We ask at which strain along [001] under uniaxial stress the volume per atom of YScInN3 (Imm2) reaches 13.109 Å³, within 0.010 Å³, and answer this with calculations using PET-OMat-S in UPET 0.3.1. We restrict the runs to -1.5, -0.75, 0, +0.75 and +1.5 %, and no intermediate settings are computed.

Starting at 0 %, we find 13.134 Å³. The current result is too high, and stretching a crystal usually gives it more volume. The next run therefore uses -1.5 % and yields 13.024 Å³. Between -1.5 % and 0 % the result crosses the target, so we run -0.75 % next. It yields 13.079 Å³. Neither -0.75 % nor 0 % brings the result within the tolerance, although the target of 13.109 Å³ lies between their values. The search therefore reports 0 % as the closest, with 13.134 Å³, and estimates from a straight line between the two that the target lies at about -0.34 %.

For reference, the table below gives the full sequence of runs described so far.

```
strain (%),volume per atom (Å³)
0,13.134
-1.5,13.024
-0.75,13.079
```